This part asks at which share of S replaced by Te the maximum zone-centre vibration frequency of SrS (rock salt) comes to 209 cm⁻¹, with a tolerance of 4 cm⁻¹. To answer this, calculations were run with PBEsol in Quantum ESPRESSO 7.5. No settings other than 0, 25, 50, 75 and 100 % can be used in the calculations.

At 100 %, the first calculation gives 128 cm⁻¹. Since the first result was too low and it came from the setting at the very end of the range, the search had to move in the only direction left. This led to 75 %, which gave 148 cm⁻¹.

The result is closer but still short of the target, so the next run is at 25 %, further in the same direction. It gives 195 cm⁻¹. From the last two runs, a straight line would reach the target near 10 %. Since the nearest available setting is 0 %, the next run uses it and gives 217 cm⁻¹. No setting gives a result within the tolerance. The settings 0 % and 25 % are next to each other, and the target of 209 cm⁻¹ falls between their results. Of the two, 0 % comes closest with 217 cm⁻¹, and a linear interpolation places the target at roughly 9 %.